At what pressure does the density of NiSi2 (fluorite) come to 4.753 g/cm³, within 0.007 g/cm³? Calculations with PBE in GPAW will settle this. The calculations are limited to a fixed set of settings, namely 0, 1.5, 3 and 4.5 GPa, and no values in between are available.

The first calculation is done at 0 GPa. It gives 4.708 g/cm³. The value so far is too low. Since pressure raises the density, the next setting should lie on the side this indicates, and so we take 3 GPa, which gives 4.804 g/cm³. The straight line through the two most recent results crosses the target close to 1.4 GPa. So we run at 1.5 GPa, the nearest setting, and get 4.757 g/cm³. That meets the tolerance, and we can stop after three runs.